Finding a crystal with a given shear modulus among crystals of three elements

Which of 11 crystals of three elements has a shear modulus of 149.95 GPa, within 4.00 GPa? To find out, we calculate the shear modulus with PET-OMat-S in UPET 0.3.1, one candidate at a time. Earlier calculations already give the mean nearest-neighbour distance of each candidate, as listed in the following table.

\begin{tabular}{lrr}
\hline
candidate & structure & mean nearest-neighbour distance (Å) \\
\hline
TaV2C3 & P-62c & 2.15 \\
ScGaN2 & P4/mmm & 2.21 \\
Ta2AsP & Pc & 2.56 \\
Mn4FeCo3 & P4/mmm & 2.45 \\
Sn4TeS3 & Pm-3m & 3.01 \\
LaAl3Ni & I4mm & 2.56 \\
TiGa2Ag & P4/mmm & 2.82 \\
FeCo6Pd & Pmm2 & 2.47 \\
Fe14CoPd & Pm-3m & 2.46 \\
CrGeTe2 & Pnnm & 2.87 \\
MnZnS2 & P-3m1 & 2.58 \\
\hline
\end{tabular}

Our choice was guided by earlier results for crystals of three elements, which show that those with a larger mean nearest-neighbour distance mostly have a lower shear modulus.

1. The first candidate is MnZnS2, and its shear modulus comes out as 15.20 GPa.
2. That is too low. The next candidate should have a smaller mean nearest-neighbour distance, so we choose ScGaN2, with 2.21 Å, and obtain 132.33 GPa.
3. Drawing a straight line through the last two results, we expect the target near a mean nearest-neighbour distance of 2.15 Å. The closest remaining candidate is TaV2C3 (2.15 Å), which yields 149.33 GPa.

This crystal fulfils the target of 149.95 GPa. It is the one we were looking for, found after three runs.